The task: among 12 crystals of three elements, find one whose maximum zone-centre phonon frequency without LO shift is 482.67 cm⁻¹, within 30.00 cm⁻¹. We run PBEsol in VASP for one crystal at a time. Here is the mean nearest-neighbour distance of each candidate, as found in earlier calculations.

| candidate | structure | mean nearest-neighbour distance (Å) |
|---|---|---|
| HfPdSi | Pnma | 2.548 |
| LuTaO4 | Pc | 1.958 |
| HfTi3O8 | C222 | 1.937 |
| ZrCuPb2 | P4/nmm | 2.865 |
| TiSnO3 | cubic perovskite | 2.112 |
| B3Sb2As | I-4m2 | 2.183 |
| YAl3N4 | Pm-3m | 2.176 |
| Al4InP5 | R3m | 2.379 |
| Mg3SeS2 | P-6m2 | 2.624 |
| MnNiF4 | Cmmm | 2.017 |
| Ba2PI | R-3m | 3.283 |
| MnInBr3 | R3m | 2.710 |

Earlier results for crystals of three elements show that those with a larger mean nearest-neighbour distance mostly have a lower maximum zone-centre phonon frequency without LO shift. We use this to guide the choice.

1. Our first calculation is for Mg3SeS2. It gives 376.38 cm⁻¹.
2. That is too low. So next we pick a crystal with a smaller mean nearest-neighbour distance: Al4InP5, at 2.379 Å. It gives 465.15 cm⁻¹.

That is close enough to 482.67 cm⁻¹. This crystal is the one we wanted.